Using PBE+D3 in GPAW, I search for the thickness of a film with (110) faces at which the band gap of CdTe (zinc blende) equals 1.48 eV, within 0.01 eV. All structures come from an earlier relaxation with PBEsol. For this question, I am limited to 6.9, 9.2, 11.5 and 13.8 Å.

The first run, at 6.9 Å, gives 1.54 eV. My first run used a setting at the end of the range, and its value came out too high. Only settings on one side remain, so I try 11.5 Å next, which gives 1.36 eV. Since the results at 6.9 Å and 11.5 Å fall on either side of the target, I go to 9.2 Å, between the two, and obtain 1.48 eV. The result is close enough to the target, so I end the search after three runs.